Which of 16 crystals with the spinel structure has a mean nearest-neighbour distance of 2.58 Å, within 0.03 Å? The mean nearest-neighbour distance is calculated with PET-OMAD-S in UPET, one candidate at a time.

Candidates and their mean atomic masses, known in advance:

| candidate | mean atomic mass (u) |
|---|---|
| CaCo2S4 | 40.9 |
| Mg2SiO4 | 20.1 |
| Au2MoO4 | 79.1 |
| Y2CdSe4 | 86.6 |
| Mg2GeO4 | 26.5 |
| Lu2ZnS4 | 77.7 |
| Mg2TiO4 | 22.9 |
| Mg2SnO4 | 33.0 |
| HgAl2Se4 | 81.5 |
| Al2HgS4 | 54.7 |
| ZnGa2O4 | 38.4 |
| LiW2O4 | 62.7 |
| CoNi2S4 | 43.5 |
| MgSc2S4 | 34.6 |
| MgAl2S4 | 29.5 |
| Zr2CuSe4 | 80.3 |

For crystals with the spinel structure, a higher mean atomic mass has mostly been found together with a larger mean nearest-neighbour distance in earlier results. The next candidate was selected on this basis. The search begins with Mg2TiO4, which gives 1.91 Å. Below target, hence a candidate with a higher mean atomic mass: Lu2ZnS4 (mean atomic mass 77.7 u) gives 2.43 Å. This is too low, so a crystal with a higher mean atomic mass is taken next: Y2CdSe4, with 86.6 u. It gives 2.70 Å. The target corresponds, by a straight line through the two latest results, to a mean atomic mass of about 82.6 u. HgAl2Se4 is closest at 81.5 u. It gives 2.57 Å. This crystal is the one sought, and the search ends here.